# Which of the films with (010) faces has the wanted work function

Using PBEsol in VASP 6.6.1, we calculate the work function of 12 films with (010) faces one by one until we find a work function of 4.45 eV within 0.04 eV.

From earlier calculations we have the following values of mean nearest-neighbour distance for the candidates.

| candidate | crystal structure | film | mean nearest-neighbour distance (Å) |
|---|---|---|---|
| VMo3(010) | Cmmm | 8.8 Å | 2.598 |
| Mn3AuPd2(010) | Cmmm | 18.1 Å | 2.682 |
| Ta2MoCN2(010) | Amm2 | 9.1 Å | 2.018 |
| Li2RuSb2(010) | Cmcm | 14.0 Å | 2.728 |
| LaSi(010) | Pnma | 7.9 Å | 2.743 |
| ScCoSi(010) | Pnma | 5.9 Å | 2.380 |
| Ta2NbN3(010) | Imm2 | 4.5 Å | 2.000 |
| TiSi2(010) | Fddd | 6.1 Å | 2.502 |
| TiRuO4(010) | Cmmm | 13.2 Å | 1.907 |
| TiTaGe2(010) | Amm2 | 9.0 Å | 2.631 |
| Al6Ni5Cu(010) | Cmmm | 18.3 Å | 2.460 |
| TaNbAs4(010) | Cm | 10.1 Å | 2.560 |

What we know from films with (010) faces is that a larger mean nearest-neighbour distance tends to come with a smaller work function. The choice of candidates follows from this.

For TiRuO4(010), the first crystal we calculate, the work function is 5.67 eV.

That is too high, so the next candidate has a larger mean nearest-neighbour distance: Al6Ni5Cu(010), with 2.460 Å. It gives 4.78 eV.

From the last two results, a linear estimate gives a mean nearest-neighbour distance of about 2.665 Å. Among the crystals not yet calculated, Mn3AuPd2(010) is closest with 2.682 Å. Its result is 4.43 eV.

So this is the crystal we were looking for.